The question is which of 9 crystals of three elements has a longitudinal speed of sound of 4.6 km/s, to within 0.1 km/s. The longitudinal speed of sound is calculated for one candidate at a time with SIESTA at the LDA level. The volume per atom of every candidate is already known from previous calculations. The values are as follows.

```
candidate         structure  volume per atom (Å³)
VIrSi          half-Heusler                15.158
Li2CuSb               F-43m                14.875
LiTaO3     cubic perovskite                11.833
NaLi5As2               P3m1                16.624
ZnCd3S4               P-43m                22.288
GaInSb2                 R3m                31.106
SiSn6O8               F-43m                17.593
KTaO3      cubic perovskite                12.306
CoPtGe2                P2_1                14.111
```

Earlier results for crystals of three elements show that those with a larger volume per atom mostly have a lower longitudinal speed of sound, and this guides the choice of candidate.

1. The calculation for KTaO3, the first candidate, yields 7.5 km/s.
2. To lower the result, a candidate with a larger volume per atom is needed, and ZnCd3S4 (22.288 Å³) is calculated next, giving 4.6 km/s.

The result agrees with the target of 4.6 km/s to within the tolerance, so this crystal is the one required.